A target refractive index among crystals of space group I4mm that contain oxygen

Among 11 crystals of space group I4mm that contain oxygen, the aim is to find one with a refractive index of 2.44, within 0.05, by calculating the refractive index with PBE in VASP 6.6.1 for one candidate after another.

The table below summarises the minimum direct gap of the candidates, known from earlier calculations.

```
candidate	minimum direct gap (eV)
ScBiSO2	2.211
BaSrTi2O6	1.812
Ti2GePbO6	2.567
ScBiTeO2	1.486
RbKHgO2	2.041
ScBiSeO2	1.888
CaTi2PbO6	2.295
BaTi2PbO6	2.115
SrCaTi2O6	2.029
SrMgTi2O6	2.531
La3LuCl4O4	4.178
```

The choice is guided by earlier results for crystals of space group I4mm that contain oxygen: in these, a larger minimum direct gap mostly comes with a lower refractive index. Calculated first, ScBiSO2 gives 3.05. That is too high, so a crystal with a larger minimum direct gap comes next: Ti2GePbO6, whose minimum direct gap is 2.567 eV. It gives 2.40. The crystal thus meets the target within the tolerance, and the search ended.